Finding the pressure that gives GaAl3N4 (P3m1) a chosen minimum direct gap

We want the pressure at which GaAl3N4 (P3m1) has a minimum direct gap of 4.52 eV, within 0.01 eV. To find it, runs are made with HSE06@PBE in GPAW 26.7.0. All structures had first been relaxed with PBE, and the calculations were then done on them. Runs are possible at 0, 1.5, 3 and 4.5 GPa and at no other settings.

Starting at 0 GPa, we obtain 4.46 eV. With the first run already at an end of the range and its value too low, there was just one direction left to go. Moving that way to 1.5 GPa gave 4.52 eV. Since this is close enough to 4.52 eV, the search ends at this point.